**Which share of O replaced by S brings MgO (rock salt) to the wanted volume per atom?**

This report tracks a search: we vary the share of O replaced by S for MgO (rock salt) until its volume per atom reaches 13.7 Å³ within 0.4 Å³, calculating with revTPSS in VASP 6.6.1. We restrict the search to 0, 25, 50 and 100 %, since the setup allows runs at these settings only.

Our first run uses 100 % and returns 17.7 Å³. At the outermost setting the first run gives a value that is too high. The remaining candidates all lie on one side, and the next run, with 50 %, gives 14.0 Å³. The result matches 13.7 Å³ within the tolerance, and the search stops after two runs.